### Tuning the bulk modulus of CdO (rock salt) by share of Cd replaced by Mg

For CdO (rock salt) I look for the share of Cd replaced by Mg that brings the bulk modulus to 149.62 GPa within 1.00 GPa. The runs are PBE calculations done in Quantum ESPRESSO. Only the settings 0, 25, 50, 75 and 100 % are open to calculation.

A first calculation at 50 % yields 135.61 GPa. This lies too low, but from one point I cannot tell which way the setting should move. A second run at 100 % gives 149.14 GPa. This is within the tolerance, so I stop here.